The question here is which of 9 crystals of space group I4mm has a mean nearest-neighbour distance of 2.6880 Å, within 0.0200 Å. The mean nearest-neighbour distance is calculated one candidate at a time with PBEsol in VASP.

To guide the choice, the table below gives the known mean atomic mass of every candidate.

<table>
<tr><th>candidate</th><th>mean atomic mass (u)</th></tr>
<tr><td>InCu2Au2Bi</td><td>141</td></tr>
<tr><td>Hf2VCN2</td><td>75</td></tr>
<tr><td>LaInRh2Sn</td><td>116</td></tr>
<tr><td>CoPdPt2Si2Ge2</td><td>95</td></tr>
<tr><td>Ti2Nb2VN5</td><td>40</td></tr>
<tr><td>KNaMnF4</td><td>28</td></tr>
<tr><td>Ba4Pd8Sb4PN3</td><td>98</td></tr>
<tr><td>LaAlPbO4</td><td>62</td></tr>
<tr><td>HfTaWC3</td><td>97</td></tr>
</table>

In earlier results for crystals of space group I4mm, crystals with a higher mean atomic mass were mostly found to have a larger mean nearest-neighbour distance. This is taken into account when selecting the next candidate.

For CoPdPt2Si2Ge2, the first crystal calculated, the result is 2.4126 Å. This is too low, so a crystal with a higher mean atomic mass is next: InCu2Au2Bi, whose mean atomic mass is 141 u. It gives 2.6783 Å. The search is complete after two runs, with this crystal as the result.